The question addressed here is what biaxial strain in the (100) plane gives Re2MoO9 (P4/mmm) a density of 6.01 g/cm³, within 0.02 g/cm³. It is answered by a sequence of MACE-MPA-0 calculations in MACE. Calculations are available only at the following settings: -2, -1, 0, +1 and +2 %.

Starting at 0 %, the value obtained is 6.12 g/cm³.

So far the result is too high. It is known that stretching a crystal usually lowers its density. The search therefore moves to +1 %, which yields 6.01 g/cm³.

This value meets the target of 6.01 g/cm³ within the tolerance, which concludes the search.